What we set out to find was the shear strain between [100] and [001] that brought the mean nearest-neighbour distance of TiNbO4 (I-4m2) to 1.9767 Å within 0.0006 Å, using PBEsol calculations in Quantum ESPRESSO 7.5. Only the settings 0, +1.12, +2.25 and +3.38 % are admissible for the calculations.

The first run, at +2.25 %, gave 1.9804 Å. The value was above the target, but a single point did not show the direction, so we tried +1.12 % next and got 1.9838 Å. The linear estimate from the last two runs put the target at about +3.5 %, so we went to +3.38 %, the nearest available setting. That gave 1.9765 Å. That fell inside the tolerance, and we were done after three runs.